Runs with LDA in SIESTA 5.4.2 were used to locate the biaxial strain in the (001) plane at which the in-plane stress of Ag2Au3Sn (C2/m) equals −3.30 GPa to within 0.60 GPa. Runs are restricted to the following settings: -2.4, -1.2, +1.2 and +2.4 %.

I started at +2.4 %, which gives 4.40 GPa.
So far the value is too high. The next setting follows from the fact that more stretching needs more tensile stress, which points to +1.2 %. Its result is 2.54 GPa.
The straight line through the two most recent points crosses the target at about −2.6 %. Running at −2.4 %, the nearest option, gives −6.86 GPa.
A linear estimate from the last two points puts the target near −1.0 %. The closest setting that can be run is −1.2 %, and it gives −3.15 GPa.
With this result inside the tolerance, the search is complete after four runs.